A scan over the biaxial strain in the (0001) plane to reach a wanted strain normal to the plane for SnPb4Se3S2 (R-3m)

Using VASP with r2SCAN, we search for the biaxial strain in the (0001) plane at which SnPb4Se3S2 (R-3m) has a strain normal to the plane of 1.9 %, to within 0.2 %. Runs can be done at -2, -1, +1 and +2 %, but not at any setting in between or beyond.

A first calculation at +2 % yields -2.1 %.

So far the value is too low. Since a crystal that is stretched in a plane usually gets thinner across it, the next setting to try is +1 %, which gives -1.0 %.

From a straight line through the two latest results, the target should be reached at about -1.6 %. Running at -2 %, the nearest option, gives 2.0 %.

That falls close enough to 1.9 %, and the search is done.